This section looks for the biaxial strain in the (0001) plane that gives Sr2TlAsI2 (P-6m2) a density of 4.91 g/cm³, allowing a tolerance of 0.01 g/cm³. The calculations were carried out with PBE in VASP. Only a fixed set of settings was available for the calculations, namely 0, +0.75, +1.5 and +2.25 %, so the answer has to be one of these.

The search began with a run at +0.75 %, giving 4.97 g/cm³.

It is known that stretching a crystal usually lowers its density. As the result up to this point was too high, this pointed towards +2.25 %, which gave 4.86 g/cm³.

The last two runs, joined by a straight line, point to about +1.57 %. At +1.5 %, the closest setting to that, the value is 4.92 g/cm³.

As this falls within the tolerance, no further runs were needed.